We want the strain along [001] under uniaxial stress that brings the transverse strain of Ba2ZrPbO6 (P4/mmm) to 0.581 %, allowing 0.060 % either way. Calculations with PW91 in SIESTA 5.4.2 settle this. The settings we can compute are limited to -3, -1.5, +1.5 and +3 %.

We start at -1.5 %, which gives 0.294 %.

So far the result is too low. We know that a crystal that is stretched in one direction usually shrinks across it, and that points the search toward -3 %. The run with -3 % gave 0.591 %.

That falls within the tolerance, which finishes the search after two runs.

To hit 0.581 % exactly, interpolation between the runs points to about -2.95 %.